## Locating the biaxial strain in the (0001) plane at which InAlN2 (R-3m) reaches a set mean nearest-neighbour distance

Target: a mean nearest-neighbour distance of 2.142 Å for InAlN2 (R-3m), give or take 0.002 Å. The setting to find is the biaxial strain in the (0001) plane. Calculations are done with PET-OMat-S in UPET. The available settings are -1, 0, +1 and +2 %. There are no runs at any other setting.

Starting point: +2 %, which gives 2.182 Å.
The value so far is too high. Since stretching a crystal usually moves its atoms apart, the next setting to try is +1 %, on the side that this points to. It gives 2.169 Å.
Draw a straight line through the last two points: it hits the target near -1.1 %. We take -1 %, the closest setting, and get 2.142 Å.
Inside the tolerance. The search finishes after three runs.